Which pressure gives Ti (P6/mmm) the basal-plane Drude plasma energy we want

This search looks for the pressure that gives Ti (P6/mmm) a basal-plane Drude plasma energy of 3.16 eV, within 0.03 eV. All runs use PBE in VASP. Runs can only be done at the following settings: 0, 3, 6 and 12 GPa.

We start at 0 GPa and get 2.94 eV.

With the first run at one end of the range and its value too low, the remaining choices all lie on one side. Running 6 GPa gives 3.29 eV.

From a straight line through the last two points, the target should be at roughly 3.8 GPa. At 3 GPa, the nearest setting, we get 3.14 eV.

This is close enough to the target of 3.16 eV, which ends the search after three runs.